This experiment determines, with r2SCAN in the unnamed code, the strain along [010] under uniaxial stress at which CoNi2Si6 (Immm) has a volume per atom within 0.006 Å³ of 12.766 Å³. Only the settings -2, -1, 0, +1 and +2 % are available for the calculations.

The first run is made at 0 % and gives 12.703 Å³. The current result is too low. It is known that stretching a crystal usually gives it more volume, so the search moves to +2 %, where the value is 12.766 Å³. With this result inside the tolerance, the search is concluded.